The question addressed here is what biaxial strain in the (0001) plane gives SiC2 (P-3m1) a density of 3.212 g/cm³, within 0.006 g/cm³. It is answered by a sequence of r2SCAN calculations in VASP. Calculations are available only at the following settings: -1, -0.5, 0, +0.5 and +1 %.

The initial setting is 0 %, and the corresponding result is 3.157 g/cm³. So far the result is too low. It is known that stretching a crystal usually lowers its density. The search therefore moves to -1 %, which yields 3.215 g/cm³. The deviation from the target is within the tolerance, and the search stops here.